The band gap of ZnSiN2 (Pna2_1) as a function of pressure

The target is a band gap of 3.67 eV for ZnSiN2 (Pna2_1), within 0.03 eV. We calculate with LDA in VASP to locate the pressure that gives it. Runs are available at 0, 5, 10, 15 and 20 GPa and at no other setting.

A first calculation at 5 GPa gives 3.86 eV. This is too high, and one run does not show which way to go, so we try 15 GPa next. It gives 4.13 eV. From the last two runs, a linear estimate puts the target at about -2.0 GPa. The run at 0 GPa, the nearest available setting, returns 3.68 eV. That meets the target of 3.67 eV within the tolerance, and the search stops after three runs.